The maximum zone-centre phonon frequency without LO shift of MgO (rock salt) is to reach 400 cm⁻¹ within 2 cm⁻¹. The pressure needed is found by calculations with PBE in Quantum ESPRESSO 7.5. Runs are possible only at 0, 1.5, 3 and 6 GPa.

At 0 GPa: 366 cm⁻¹. Since the first run, at an extreme setting, fell short, the remaining candidates all lie on one side. 1.5 GPa gives 375 cm⁻¹.

The last two runs, joined by a straight line, put the target near 5.7 GPa. At 6 GPa, the closest setting available: 400 cm⁻¹. The search is complete after three runs, as this result lies within tolerance.

Each run above, listed in sequence:

```
pressure (GPa),"max. phonon at Γ, no LO shift (cm⁻¹)"
0,366
1.5,375
6,400
```